Which of 12 crystals of space group Pm has a density of 6.7 g/cm³, within 0.2 g/cm³? To find out, we calculate the density with PBE in VASP, one candidate at a time. What we already know is the mean atomic mass of each crystal:

| candidate | mean atomic mass (u) |
|---|---|
| Zr3CoRuWSi3 | 78.0 |
| Zn2CdCuO4 | 46.3 |
| FeCo3B4 | 34.5 |
| Al4Ni3Pt | 59.9 |
| Si3GeC2 | 30.2 |
| ZrTi3Si3Ge | 49.0 |
| Zr3HfSi4 | 70.6 |
| Al3As3N8 | 29.8 |
| Zn2PbBi | 136.7 |
| In6SbAs4P | 95.1 |
| TiIr3Si3Ge | 97.7 |
| TiTaPd2Si4 | 69.2 |

Past results for crystals of space group Pm point the way, since a higher mean atomic mass in these crystals has mostly come with a higher density.

ZrTi3Si3Ge goes first, and its density comes out at 5.1 g/cm³. The value lies below the target. A crystal with a higher mean atomic mass should help, so Zr3HfSi4 (70.6 u) is next, giving 6.7 g/cm³. That matches the target of 6.7 g/cm³, so this crystal is the one the search was after.